The task is to find the strain along [001] under uniaxial stress at which AlBPN (Cm) has a volume per atom of 11.841 Å³, to within 0.004 Å³. The calculations use PBEsol in VASP 6.6.1. Only the following settings are available for runs: -0.5, 0, +0.5 and +1 %.

At 0 %, the starting point, the result is 11.816 Å³. Our current result is too low. We know that stretching a crystal usually gives it more volume, and this tells us to move to +1 %. There the value is 11.875 Å³. A straight line through the last two runs reaches the target at about +0.42 %. The nearest available setting is +0.5 %, which gives 11.844 Å³. Since this is within the tolerance, the search is finished after three runs.